# A search for a target volume per atom of GdCoNi4 (Cmmm) by adjusting the strain along [100] under uniaxial stress

For GdCoNi4 (Cmmm), the strain along [100] under uniaxial stress is varied until the volume per atom reaches 13.771 Å³ within 0.005 Å³, with each run calculated by PET-OMat-S in UPET. The choice is limited to 0, +0.5, +1 and +1.5 %, because runs were possible only at these settings.

A first run at 0 % results in 13.707 Å³. Up to this point the value was too low. It is known that stretching a crystal usually gives it more volume, so the search moved to +0.5 % and obtained 13.738 Å³. A linear estimate based on the last two runs points to about +1.03 %. We therefore run at +1 %, the closest available setting, and obtain 13.770 Å³. This is within the tolerance, so the search ended after three runs.